The question addressed here is which of 11 crystals of space group Cm has a minimum direct gap of 1.689 eV, within 0.200 eV. The minimum direct gap is calculated with r2SCAN in VASP 6.6.1 for one candidate at a time. The volume per atom of each candidate, known from earlier calculations, is listed in the following table.

```
candidate    volume per atom (Å³)
Zn2SnTe2Se                 30.110
YScAlN3                    11.465
Pb2Sb2Te3S2                33.888
BaSrTi2O6                  12.462
LaLu3Y2O9                  13.812
In2B3P2N3                  11.754
Ge2Sb2Se5                  26.693
Zn4TeSeS2                  22.472
ZnCdHgS3                   23.505
LaLuY2O6                   14.074
AlGa2As2P                  21.926
```

Previous results for crystals of space group Cm suggest an opposing trend: where the volume per atom is larger, the minimum direct gap is mostly smaller, and the search draws on this.

The first candidate is BaSrTi2O6, and its minimum direct gap is calculated to be 2.693 eV. Because the value exceeds the target, LaLuY2O6 is tried next, since its volume per atom of 14.074 Å³ is larger. It returns 4.668 eV. This result for LaLuY2O6 departs from the expected trend and moves away from the target, a sign that other factors besides the volume per atom play a part. The search is therefore continued. With the value too high, the next choice is Zn2SnTe2Se, which has a larger volume per atom of 30.110 Å³ and gives 0.959 eV. From a straight line through the last two results, the target should correspond to a volume per atom of roughly 26.954 Å³, and the nearest remaining candidate, Ge2Sb2Se5 with 26.693 Å³, gives 0.283 eV. Against the rule of thumb, Ge2Sb2Se5 takes the value further from the target, so the volume per atom evidently does not decide the outcome on its own. The search goes on from here. With the value too low, the next choice is AlGa2As2P, which has a smaller volume per atom of 21.926 Å³ and gives 1.818 eV. With this result, the crystal in question is identified as the one that was sought, after five runs in total.